# The Debye temperature of crystals of two elements and a search for a chosen value

This search asks which of 9 crystals of two elements reaches a Debye temperature of 500.29 K, within 10.00 K. We use PBE in GPAW 26.7.0 and calculate one candidate at a time.

Here are the candidates with their mean atomic mass, which is known in advance.

| candidate | mean atomic mass (u) |
|---|---|
| FeSe (NiAs type) | 67.41 |
| CeS (rock salt) | 86.09 |
| Sn3As4 (P-43m) | 93.69 |
| CaPt2 (cubic Laves) | 143.41 |
| Si3Ge (P3m1) | 39.22 |
| InCu3 (Cu3Au type) | 76.36 |
| AlP (wurtzite) | 28.98 |
| PbTe (rock salt) | 167.40 |
| InF3 (R-3c) | 42.95 |

Our choice was guided by earlier results for crystals of two elements, which show that those with a higher mean atomic mass mostly have a lower Debye temperature.

The calculation for AlP, the first candidate, gives 533.59 K. Since we are above the target, we look for a higher mean atomic mass. For Si3Ge it is 39.22 u, and the result is 517.62 K. Drawing a straight line through the last two results, we expect the target near a mean atomic mass of 50.33 u. The closest remaining candidate is InF3 (42.95 u), which yields 279.44 K. After three runs, the search ends without a match. The results so far and the rule that guided the search indicate that the crystal we want should have a mean atomic mass between 39.22 u and 42.95 u. None of the candidates left untried falls in that range, however. The closest result came from Si3Ge, at 517.62 K.